**Finding a crystal with a wanted formation energy among crystals of space group P4/nmm that contain oxygen**

Among 9 crystals of space group P4/nmm that contain oxygen, which has a formation energy of -1.89 eV/atom? We accept a deviation of 0.05 eV/atom. The formation energy comes from MACE-MPA-0 calculations in MACE, one candidate at a time.

Earlier calculations give the volume per atom of each candidate:

```
candidate,volume per atom (Å³)
LaTiAlPbO6,11.896
ZrSO,13.927
YHO,12.620
LiLaSO,17.615
LaSbSe2O,24.267
NdAuSO,17.650
LaCuSO,17.083
KLaHfO4,16.163
BaSrScNbO6,14.210
```

For crystals of space group P4/nmm that contain oxygen, earlier results show that a larger volume per atom mostly goes with a higher formation energy. This guides the choice.

We start with LaCuSO, which gives -2.13 eV/atom.

The result falls short of the target, so a larger volume per atom is needed. LiLaSO has 17.615 Å³ and gives -2.55 eV/atom.

With LiLaSO, the value moved away from the target. So the volume per atom does not settle the result by itself. We keep searching. Since the value is too low, the next candidate has a larger volume per atom. That is LaSbSe2O, with 24.267 Å³. Its result is -1.76 eV/atom.

The result exceeds the target, so a smaller volume per atom is needed. NdAuSO has 17.650 Å³ and gives -1.88 eV/atom.

This is the crystal we looked for.